For Ti3TaSi4 (Pmmm), we look for the biaxial strain in the (001) plane that brings the volume per atom to 15.02 Å³, to within 0.03 Å³, using r2SCAN calculations in VASP 6.6.1. Runs can be done only at 0, +1.5, +3 and +4.5 %, and at no other settings.

The search opens with a run at 0 %. The result is 14.79 Å³. The current value is too low. It is known that stretching a crystal usually gives it more volume, so +3 % is the sensible next setting. It gives 15.22 Å³. By a linear estimate from the last two points, the target sits at about +1.6 %. The run at +1.5 %, the closest available, gives 15.01 Å³. This is close enough to 15.02 Å³, and the search ends.